Runs with PBEsol in VASP 6.6.1 search for the strain along [100] under uniaxial stress that brings the density of TaVO5 (P2_1/m) to 5.81 g/cm³, within 0.01 g/cm³. Runs are possible only at -3, -2, -1 and 0 %.

A first calculation at 0 % returns 5.77 g/cm³. Because stretching a crystal usually lowers its density, a value that is too low calls for a move toward -1 %. There the result is 5.81 g/cm³. Close enough to 5.81 g/cm³. The search stops after two runs.